Target transverse speed of sound among crystals of space group P4/mmm

Using PBE in CP2K, we look through 10 crystals of space group P4/mmm one by one for a transverse speed of sound of 1.72 km/s, within 0.10 km/s. We already have the mean atomic mass for all the candidates. It is given in the table below.

\begin{tabular}{lr}
\hline
candidate & mean atomic mass (u) \\
\hline
ZrTiC2 & 41 \\
AgPt & 151 \\
Li2BrCl & 32 \\
LaSc2S4I & 60 \\
NbAlC2 & 36 \\
CdSnSeS & 86 \\
LaSc2S4Cl & 49 \\
ZrHfCN & 74 \\
LaSc2S4Br & 55 \\
SnPb3Te4 & 156 \\
\hline
\end{tabular}

Earlier results for crystals of space group P4/mmm show that those with a higher mean atomic mass mostly have a lower transverse speed of sound, which guides the choice.

A first calculation, for Li2BrCl, yields a transverse speed of sound of 2.66 km/s. Too high, then, so we look for a higher mean atomic mass and pick LaSc2S4Br (55 u). The result is 2.24 km/s. From a straight line through the last two results, the mean atomic mass we want is about 83 u. The nearest remaining candidate is CdSnSeS (86 u), giving 2.19 km/s. Since the value is too high, a crystal with a higher mean atomic mass comes next. That is AgPt, at 151 u, and it yields 1.66 km/s. The result meets the target of 1.72 km/s, so this is the crystal we wanted.